### Screening crystals that contain cadmium for a target density of states near the Fermi level

One candidate at a time, the density of states near the Fermi level of 10 crystals that contain cadmium is calculated with LDA in SIESTA until one comes to 0.834 states/eV per atom within 0.020 states/eV per atom. The geometries used were relaxed with r2SCAN in advance.

The mean atomic mass of each candidate is already known and is listed below.

| candidate | mean atomic mass (u) |
|---|---|
| ScTaCd2O6 (P4/mmm) | 54.67 |
| Nb2Cd3As4 (P-43m) | 91.41 |
| Nb2Cd3P4 (P-43m) | 71.88 |
| ZrCdO3 (cubic perovskite) | 50.33 |
| CdSn2As2 (R-3m) | 99.93 |
| BaCd3O4 (Cmmm) | 67.32 |
| Cd3SiO (Imma) | 76.26 |
| Nb2Cd3Sb4 (P-43m) | 112.23 |
| Nb2Cd3Bi4 (P-43m) | 151.00 |
| Mg2Cd3Ag3 (P-6m2) | 88.68 |

The choice is guided by earlier results for crystals that contain cadmium: where the mean atomic mass is higher, the density of states near the Fermi level is mostly higher too.

First comes ZrCdO3. Its density of states near the Fermi level is 0.245 states/eV per atom. The result falls short, so a higher mean atomic mass is tried: Nb2Cd3Sb4, at 112.23 u, gives 0.787 states/eV per atom. Below target. Next is Nb2Cd3Bi4, whose mean atomic mass is higher, at 151.00 u. It returns 0.844 states/eV per atom. This crystal is the one sought, and the search ends.